A value of the pressure is sought for which AlRh (CsCl type) has a shear modulus of 104.1 GPa, within 0.5 GPa. The shear modulus is calculated with PBEsol using VASP 6.6.1. Calculations are available only at the settings 0, 1.5, 3 and 6 GPa.

The initial run is carried out at 0 GPa and gives 100.4 GPa. At the outermost setting used in the first run, the value came out too low, which leaves only the settings on one side. Of these, 1.5 GPa is taken next and gives 103.0 GPa. The change was in the right direction but too small. A run further on, at 6 GPa, gives 110.8 GPa. Between 1.5 GPa and 6 GPa the target must be crossed, so 3 GPa is taken next, with the result 105.7 GPa. No available setting gives a result within the tolerance. The target of 104.1 GPa lies between the results for 1.5 GPa and 3 GPa, which are neighbouring settings, but neither result is close enough. The closest is obtained at 1.5 GPa, with 103.0 GPa. A straight line between the two results reaches the target at about 2.1 GPa.

All runs are summarised in the following table, in chronological order.

| pressure (GPa) | shear modulus (GPa) |
|---|---|
| 0 | 100.4 |
| 1.5 | 103.0 |
| 6 | 110.8 |
| 3 | 105.7 |